Goal: find which of 8 crystals of space group Pmm2 comes to a minimum direct gap of 0.9 eV, within 0.1 eV. I ran HSE06 in the unnamed plane-wave code, one candidate after another.

For each candidate the mean atomic mass is already known and given here.

| candidate | mean atomic mass (u) |
|---|---|
| Cd4SeS3 | 78 |
| Ga2In2Sb3As | 101 |
| Hg4SeS3 | 122 |
| AlGa3Sb3P | 79 |
| Zn4SeS3 | 55 |
| Al2In2P3N | 49 |
| AlGa3As3P | 61 |
| Ga2In2AsP3 | 67 |

Among crystals of space group Pmm2, a higher mean atomic mass has mostly gone with a smaller minimum direct gap in earlier results, so I let that guide which candidate to try.

The search starts at Hg4SeS3, whose minimum direct gap is 0.2 eV.

To bring the value up I chose AlGa3Sb3P, with a lower mean atomic mass (79 u). It gives 0.9 eV.

That is close enough to 0.9 eV, so the search ends with this crystal.